The aim is to find, among 11 crystals that contain silicon, one whose effective electron mass equals 0.532 mₑ within 0.010 mₑ. Candidates are calculated one at a time with r2SCAN, using VASP 6.6.1. Prior to these calculations, the structures were relaxed with PBEsol.

For each candidate, the band gap from earlier calculations is given below.

```
candidate              band gap (eV)
SiGe2SnO8 (P3m1)               3.470
Zr3Si3N8 (P-6)                 2.519
Hf4Si2GeSnO16 (P-4m2)          4.362
Si4Ge5Sn (I-4m2)               0.422
SnSiO4 (Pmn2_1)                2.731
Si9GePb2C12 (P3m1)             2.133
Si3Ge2Sn (Imm2)                0.456
SiGe2SnO8 (P2/m)               2.472
SnSiO4 (I-4m2)                 2.661
SnSiO4 (C222_1)                3.634
Si3SnO8 (Cmmm)                 4.198
```

Earlier results for crystals that contain silicon show that those with a larger band gap mostly have a larger effective electron mass. This guides the choice of candidates.

We start with Hf4Si2GeSnO16, which gives 0.720 mₑ. This is above the target, so a crystal with a smaller band gap is next: SnSiO4 (Pmn2_1), with 2.731 eV. It gives 0.322 mₑ. From the last two results, a linear estimate suggests a band gap of about 3.592 eV. Among the remaining crystals, SnSiO4 (C222_1) (3.634 eV) is closest, and its value is 0.537 mₑ. The search is thus complete after three runs, with this crystal as the result.